To find the crystal among 8 crystals of space group Pnma whose minimum direct gap is 0.9 eV, within 0.2 eV, the candidates were calculated one by one with VASP at the rSCAN level. Before these calculations, the structures of the crystals had been relaxed with a different method, r2SCAN. For each candidate, the mean atomic mass is already known, as shown in the table below.

```
candidate  mean atomic mass (u)
AlPO4                      20.3
CuSbS2                     62.4
InPO4                      35.0
In2O3                      55.5
CsClO3                     43.3
GaPO4                      27.4
Al2SiO5                    20.3
ScGaO3                     32.5
```

The choice of candidates was guided by earlier results for crystals of space group Pnma, which show that those with a higher mean atomic mass mostly have a smaller minimum direct gap.

1. I started with CsClO3, and its minimum direct gap comes out as 6.1 eV.
2. This is too high, so the next candidate should have a higher mean atomic mass: CuSbS2, with a mean atomic mass of 62.4 u, which gives 1.0 eV.

This meets the target: CuSbS2 gives 1.0 eV, after two runs in total.